Calculations with r2SCAN in VASP 6.6.1 are used to find out at which pressure the mean nearest-neighbour distance of AlRh (CsCl type) equals 2.558 Å, to within 0.003 Å. No run can be made at settings other than 0, 5, 10 and 15 GPa.

The search starts at 10 GPa, where the result is 2.543 Å. A result that is too low can be corrected with a known relation, namely that pressure usually brings the atoms closer together. Following it, the search continues at 0 GPa, which gives 2.579 Å. From the last two runs, a linear estimate puts the target at about 5.8 GPa. The run is made at 5 GPa, the nearest available setting, and gives 2.560 Å. The search is complete after three runs, because this value is within the tolerance.